Among 14 crystals that contain tin, a crystal with a bulk modulus of 54.1 GPa, within 4.0 GPa, was sought by calculating the bulk modulus of one candidate after another with optB88-vdW in CP2K. The candidates and their volume per atom, as known from earlier calculations, are set out below.

| candidate | structure | volume per atom (Å³) |
|---|---|---|
| BaSnO2 | P4mm | 19.16 |
| SnO | rock salt | 17.35 |
| Sn3Se5S | P3m1 | 26.80 |
| GeSnN2 | R-3m | 13.67 |
| ZrPdSn | half-Heusler | 22.12 |
| CaSnO3 | cubic perovskite | 13.49 |
| SnPbTeS | P4/mmm | 31.52 |
| HfSnS4 | P-3m1 | 22.95 |
| Hf2SnS6 | C2/m | 22.93 |
| SnS2 | CdI2 type | 23.50 |
| SnBiSbTe4 | R3m | 35.42 |
| SiSnC2 | P-4m2 | 13.26 |
| PtSnTe4 | P-3m1 | 29.59 |
| PtSnS4 | P-3m1 | 21.24 |

Among crystals that contain tin, a larger volume per atom has in earlier results mostly gone with a lower bulk modulus, which served as a guide in choosing the next candidate.

1. Starting with HfSnS4, the calculation gives a bulk modulus of 38.7 GPa.
2. As the value is below the target, PtSnS4 is chosen next for its smaller volume per atom of 21.24 Å³, and it gives 44.4 GPa.
3. The straight line connecting the two most recent results reaches the target at a volume per atom of about 18.33 Å³, so BaSnO2, with 19.16 Å³, is calculated next. It gives 52.8 GPa.

Its result meets the target of 54.1 GPa within the tolerance, which identifies it as the crystal sought.